The question: which of 12 crystals that contain oxygen has a minimum direct gap of 1.6 eV, within 0.1 eV? The minimum direct gap is calculated with B3LYP in the unnamed code, one candidate at a time. The atomic positions and cells had already been relaxed with PBEsol. The mean atomic mass is available for all candidates:

```
candidate   structure  mean atomic mass (u)
K4ZrCO6          Imm2                 29.64
LaNb2AgO7       I-4m2                 49.51
SnO2            I-42d                 50.24
ZnSnO2           P3m1                 54.02
Ba2SrTi3O9     P4/mmm                 43.32
ZnGeO2           P3m1                 42.50
GaInCdO4          R3m                 51.56
TiSi3O8          Cmmm                 21.68
LaN3O6            R3m                 27.69
Li2BiSbO6          R3                 44.06
K4HfCO6          Imm2                 36.91
Li2VBiO6           R3                 36.98
```

For crystals that contain oxygen, mean atomic mass and minimum direct gap tend to move in opposite directions. A higher mean atomic mass mostly means a smaller minimum direct gap. This trend steers the search.

Starting with LaN3O6, we obtain 4.6 eV.

The result is too high. ZnSnO2 has a higher mean atomic mass, namely 54.02 u. It comes out at 1.6 eV.

The target was 1.6 eV. This crystal meets it, so the search stops here.